Goal: find the pressure that gives ScTaO4 (Cmc2_1) a volume per atom of 12.7 Å³, to within 0.1 Å³. Each run is a PBEsol calculation in VASP 6.6.1. Calculations exist for 0, 3, 6 and 12 GPa and for no other settings.

First run: 6 GPa, giving 12.0 Å³.
Because pressure lowers the volume per atom, a result that is too low calls for a move toward 0 GPa. That run gives 12.7 Å³.
That is close enough to 12.7 Å³. The search stops after two runs.